# Biaxial strain in the (0001) plane and the density of B6O (R-3m)

The biaxial strain in the (0001) plane is varied until the calculated density of B6O (R-3m) comes within 0.01 g/cm³ of 2.70 g/cm³. All runs use LAK in VASP. The setting can take only the values -3, -2, -1 and 0 %, and no others are available for calculation.

The initial run is made at 0 % and gives 2.59 g/cm³. At this stage the result was too low. It is known that stretching a crystal usually lowers its density. Accordingly, the search moved to -1 %, where the calculated value was 2.64 g/cm³. The straight line through the two most recent points crosses the target at about -2.2 %. A run at -2 %, the nearest available setting, gives 2.69 g/cm³. This satisfies the tolerance. In total the search comprised three runs.